**Minimum direct gap of BaSrHf2O6 (P4/mmm) as a function of shear strain between [001] and [110]**

Question: at which shear strain between [001] and [110] does the minimum direct gap of BaSrHf2O6 (P4/mmm) reach 3.813 eV, within 0.020 eV? We answer this with PBE calculations in VASP. Only the settings 0, +2.25, +4.5 and +6.75 % are available for runs.

The search begins at 0 %, with a result of 3.936 eV. The opening run used one end of the settings. Its value is above what we want. Only the settings on one side can help now. With +4.5 %, the result is 3.658 eV. The last two runs suggest, by a straight line, a setting of about +2.0 %. The closest we can use is +2.25 %. It gives 3.806 eV. That is within the tolerance of the target. The search ends here.